A search was made for the pressure that brought the lattice parameter b of Rb2AgPO4 (P2_1/m) to 5.618 Å, within 0.020 Å, using calculations with PET-MAD-S 1.6 in UPET 0.3.1. Only the settings 0, 3, 6 and 9 GPa were accessible to the calculations.

Starting at 0 GPa, the calculation gave a value of 5.835 Å. The current value was too high, and because pressure usually shortens the lattice parameters, the search turned to the side this implied. At 3 GPa the result was 5.691 Å.

The last step had gone in the right direction but not far enough, so the next run was made further on, at 6 GPa. It gave 5.575 Å. The search therefore found no suitable setting. Of the two neighbouring settings 3 GPa and 6 GPa, whose results lay on either side of the target of 5.618 Å, 6 GPa was closer, with 5.575 Å. Linear interpolation gave an estimate of about 4.9 GPa.

The table below lists each of these runs in the order in which it was performed.

| pressure (GPa) | b (Å) |
|---|---|
| 0 | 5.835 |
| 3 | 5.691 |
| 6 | 5.575 |